At which biaxial strain in the (010) plane does the band gap of Sc4InN5 (Immm) reach 0.53 eV, within 0.01 eV? Calculations with PBE in CP2K are used to find out. The available settings are limited to -0.8, 0, +0.8 and +1.6 %.

Run one is at +0.8 % and comes out at 0.57 eV. That is above the target, and a single run does not show which way to move, so a second run is made at 0 %. It gives 0.60 eV. Drawing a straight line through the last two results puts the target near +1.87 %. We run the nearest available setting, +1.6 %, and get 0.54 eV. This is close enough to 0.53 eV, and the search ends.